At which biaxial strain in the (001) plane does the minimum direct gap of GaAlN2 (P-4m2) reach 2.93 eV, within 0.01 eV? We answer this with LDA calculations in GPAW 26.7.0. Runs can be carried out at -2, -1, 0, +1 and +2 % but not in between or beyond these settings.

The first run, at 0 %, gives 2.96 eV. The result lies above the target. To learn which way to go, we add a run at -2 %, which gives 3.03 eV. From a linear estimate based on the last two runs, the target lies at about +0.9 %. Running at +1 %, the nearest available setting, yields 2.93 eV. The result falls within the tolerance, which completes the search in three runs.

The following table brings together each of the runs described above, kept in their original order.

```
strain (%)  minimum direct gap (eV)
0                              2.96
-2                             3.03
1                              2.93
```